Finding the biaxial strain in the (100) plane that gives Li4TaAlO6 (Amm2) the wanted strain normal to the plane

Let's find which biaxial strain in the (100) plane brings the strain normal to the plane of Li4TaAlO6 (Amm2) to -1.6 %, within 0.2 %. The calculations use PBEsol in VASP. The set of possible runs is limited to -3, -1.5, +1.5 and +3 %.

Our first setting is -1.5 %, and it gives 0.9 %. The current value is too high. It is known that a crystal that is stretched in a plane usually gets thinner across it. Following that, the next setting is +1.5 %, with a result of -0.8 %. Using a straight line through the two latest runs, we'd expect the target at about +2.9 %. We run the nearest setting, +3 %, and get -1.5 %. Since this is within the tolerance of the target value, there is no need for another run.